The aim of this experiment is to find the thickness of a film with (001) faces at which MgO (rock salt) has a minimum direct gap of 3.509 eV, with a tolerance of 0.009 eV. The runs use PBE+D2 in Quantum ESPRESSO. The structures used here had been relaxed beforehand with a different method, PBEsol. We can perform runs at 6.3, 8.4, 10.5 and 12.6 Å, but at no other settings.

We begin at 8.4 Å, which yields 3.611 eV. A second run at 10.5 Å is needed, as the value is too high and one point alone cannot show which way to go. It yields 3.662 eV.

After a step in the wrong direction, the search reverses, and the next run at 6.3 Å returns 3.515 eV. That is within the tolerance, and no further run is needed.